The biaxial strain in the (010) plane at which the mean nearest-neighbour distance of BaCaPb4 (Pnma) reaches 3.2671 Å, within 0.0030 Å, was determined by calculations with HSE06 in the unnamed plane-wave code. Only 0, +1.5, +3 and +4.5 % are available as settings for these runs.

At 0 %, the first run gave 3.2249 Å. It is known that stretching a crystal usually moves its atoms apart. With the current value too low, the search was therefore moved to +3 %, where 3.2652 Å was found. This agrees with the target of 3.2671 Å within the tolerance. In total, two runs were made.